Using the unnamed code with rVV10, I went through 8 crystals of the CdI2 type that contain selenium one at a time to find one with a shear modulus of 16 GPa, within 1 GPa. The table lists the mean nearest-neighbour distance of each candidate, known from previous calculations.

| candidate | mean nearest-neighbour distance (Å) |
|---|---|
| ZrSe2 | 2.72 |
| TaSe2 | 2.63 |
| MoSe2 | 2.59 |
| GeSe2 | 2.64 |
| SiSe2 | 2.51 |
| HfSe2 | 2.71 |
| SnSe2 | 2.78 |
| PtSe2 | 2.57 |

For crystals of the CdI2 type that contain selenium, previous results show the shear modulus is mostly lower where the mean nearest-neighbour distance is larger. We use this to pick the next candidate.

Starting with PtSe2, the calculated shear modulus is 31 GPa. The result is above the target, so the next candidate should have a larger mean nearest-neighbour distance. SnSe2 has 2.78 Å and comes out at 16 GPa. That matches the target of 16 GPa, and the search is done after two runs.